Selecting from crystals that contain manganese by Debye temperature

We search 13 crystals that contain manganese for one with a Debye temperature of 368.13 K to within 7.00 K, running PET-OMat-S calculations in UPET 0.3.1 one candidate at a time. The table below gives the known mean atomic mass of each candidate.

| candidate | structure | mean atomic mass (u) |
|---|---|---|
| MnFe4Co3Pt2 | Pm | 84.5 |
| NbMnAs2 | P-3m1 | 74.4 |
| MnAl2W | P4/mmm | 73.2 |
| MnCr2Ni2Pt3 | Cmmm | 107.7 |
| Zr2VMn4W | R-3m | 79.6 |
| Mn2Ni9Pt | P4/mmm | 69.4 |
| MnB | I4_1/amd | 32.9 |
| MnFe14Co | Cmmm | 56.0 |
| HfMn3Fe3SiGe5 | P2 | 69.4 |
| Mn2CoIr | C2/m | 90.3 |
| MnFeNi5Pt | Imma | 74.9 |
| BaMnBiP | I4/mmm | 108.1 |
| CaMnFeP2 | I-4m2 | 42.6 |

Earlier results give us a hint for crystals that contain manganese. Those whose mean atomic mass is higher mostly have a Debye temperature that is lower, so we pick candidates with that in mind.

1. For MnAl2W, the first candidate, we obtain 399.09 K.
2. Too high. We move to Zr2VMn4W, whose mean atomic mass is higher at 79.6 u, and get 366.34 K.

That lies close enough to 368.13 K, so this is the crystal the search was meant to find.